Adjusting pressure to reach a target volume per atom in CdO (rock salt)

At which pressure does the volume per atom of CdO (rock salt) come to 13.30 Å³, to within 0.04 Å³? This question is addressed through PBE calculations carried out in GPAW. The available settings are limited to 0, 2, 4, 6 and 8 GPa, and calculations at intermediate values are not possible.

The initial run was made at 0 GPa and produced 13.50 Å³. Because pressure lowers the volume per atom, a value that is too high indicates which side of the range to pursue. The run at 4 GPa was chosen on that basis and yields 13.11 Å³. On a straight-line estimate through the last two results, the target lies at about 2.1 GPa. The next run was therefore made at 2 GPa, the nearest possible setting, and gave 13.30 Å³. The tolerance is met, and the search is accordingly closed.